## Finding the thickness of a film with (11-20) faces that sets the ionisation energy of GeSe (R3m)

Worked exercise: using PBEsol in Quantum ESPRESSO 7.5, determine the thickness of a film with (11-20) faces for which the ionisation energy of GeSe (R3m) equals 4.838 eV to within 0.001 eV. We are restricted to the settings 3.9, 7.8, 11.7 and 15.7 Å, since runs are possible at these and at no others.

At 3.9 Å the calculation gives 4.992 eV.

The opening run, at an extreme setting, gave too high a value. That leaves settings on a single side. Next is 11.7 Å, with a result of 4.838 eV.

This is within the tolerance, so the search stops here.